### Selecting from crystals that contain tin by density of states near the Fermi level

The question is which of 10 crystals that contain tin has a density of states near the Fermi level of 0.313 states/eV per atom, within 0.008 states/eV per atom. The density of states near the Fermi level is calculated with PBEsol in CP2K 2026.2, one candidate at a time. The geometries come from an earlier relaxation with PBE+D3(BJ). The mean atomic mass of each candidate is already known and is listed below.

```
candidate	structure	mean atomic mass (u)
MoSnTeS3	P3m1	73.1
ReSnSe2S2	P-6m2	87.8
TaSnSe2S2	P-6m2	87.0
WSnSe2N2	P4mm	81.4
TaSn2Se2S4	P3m1	78.3
TaSnSeS3	P3m1	79.1
NbSn2Se2S4	P3m1	68.5
WSnSe3S	P3m1	95.3
VSn2Se2S4	P3m1	63.8
SnTeSe	P-6m2	108.4
```

For crystals that contain tin, earlier results show that a higher mean atomic mass mostly goes with a higher density of states near the Fermi level, and this guides the choice.

1. For TaSnSe2S2, the first candidate, the density of states near the Fermi level comes out as 0.416 states/eV per atom.
2. Too high. Moving to a lower mean atomic mass, the next candidate is MoSnTeS3 (73.1 u), which gives 0.412 states/eV per atom.
3. Since the result is too high, VSn2Se2S4 is taken next, with its lower mean atomic mass of 63.8 u. It gives 0.311 states/eV per atom.

This crystal is therefore the one sought, found after three runs.